Target: a mean nearest-neighbour distance of 2.220 Å, within 0.030 Å. The candidates are 10 crystals that contain calcium. Their mean nearest-neighbour distance is calculated one by one with PBE in Quantum ESPRESSO.

The table below gives the known mean atomic mass of each candidate.

\begin{tabular}{lrr}
\hline
candidate & structure & mean atomic mass (u) \\
\hline
CaSb2 & P2\_1/m & 95 \\
CaMgF4 & I4\_1md & 23 \\
CaNi2Ge2 & I4/mmm & 61 \\
CaMnCo10 & P6/mmm & 57 \\
BaCaSeO & P4/mmm & 68 \\
SrCaZrTiO6 & I-4 & 36 \\
SrCaCu2O4 & I4/mmm & 40 \\
Ca2LiReO6 & Fm-3m & 37 \\
CaMgPt6O8 & Pm-3 & 85 \\
CaMgSi2O6 & C2/c & 22 \\
\hline
\end{tabular}

The candidates are crystals that contain calcium. For such crystals that contain calcium, earlier results link a higher mean atomic mass with a larger mean nearest-neighbour distance in most cases. The choice relies on this link. The search starts with Ca2LiReO6. The result is 2.057 Å. The value falls short. A higher mean atomic mass should help. SrCaCu2O4 has 40 u and gives 2.113 Å. The result is below the target. So a crystal with a higher mean atomic mass comes next: CaNi2Ge2, at 61 u. It yields 2.530 Å. This lies above the target. The search moves to a lower mean atomic mass. The candidate is CaMnCo10 (57 u), and it gives 2.472 Å. The search ends without a match. The results so far and the search rule put the wanted mean atomic mass between 40 u and 57 u. No untried candidate falls in that range. The closest result came from SrCaCu2O4, at 2.113 Å. The search took four runs.